## Determination of the strain along [110] under uniaxial stress at which GaAs (zinc blende) attains a target density

For GaAs (zinc blende), the strain along [110] under uniaxial stress giving a density of 5.17 g/cm³, with a tolerance of 0.01 g/cm³, was searched for. The calculations were carried out at the PBE+D3(BJ) level using Quantum ESPRESSO. No runs can be carried out except at 0, +1, +2 and +3 %.

Initially, 0 % was used, and 5.25 g/cm³ was obtained. So far the result is too high. It is known that stretching a crystal usually lowers its density. Accordingly, +1 % is chosen as the next setting, and 5.22 g/cm³ is obtained. A straight line through the last two runs reaches the target at about +2.7 %. The nearest available setting, +3 %, was used next and gave 5.17 g/cm³. This lies within the tolerance, and the search is ended.